Using EAM in LAMMPS 22 Jul 2025, we search for the biaxial strain in the (0001) plane at which the minimum optical phonon frequency of Ru (hcp) lies within 3 cm⁻¹ of 181 cm⁻¹. Only the settings 0, +0.75, +1.5 and +2.25 % are open to calculation, so the search proceeds over this list alone.

Starting at 0 %, we find 159 cm⁻¹. The first run sat at the very edge of the available settings, and its value came out too low. That leaves only one direction in which to move, so the next run uses +0.75 %. The result is 175 cm⁻¹.

We are closer but not yet there, so we continue in the same direction to +1.5 %, where we find 188 cm⁻¹. The search therefore ends without a setting that satisfies the tolerance. Between the neighbouring settings +0.75 % and +1.5 % the result passes through the target of 181 cm⁻¹, but neither run lands close enough to it. The best we can offer is +0.75 %, with 175 cm⁻¹. Interpolating linearly between the two results, we would expect to reach the target at about +1.10 %.